### Setting the volume per atom of CdTe (wurtzite) through the strain along [1-100] under uniaxial stress

Which strain along [1-100] under uniaxial stress gives CdTe (wurtzite) a volume per atom of 34.59 Å³, within 0.01 Å³? Runs with Stillinger-Weber in LAMMPS 22 Jul 2025 settle the question. Calculations are available only at the following settings: 0, +0.5, +1 and +1.5 %.

At 0 %, the first run yields 34.43 Å³.

The result is too low, and because stretching a crystal usually gives it more volume, the next setting is +1 %. It yields 34.59 Å³. This is within the tolerance, which ends the search after two runs.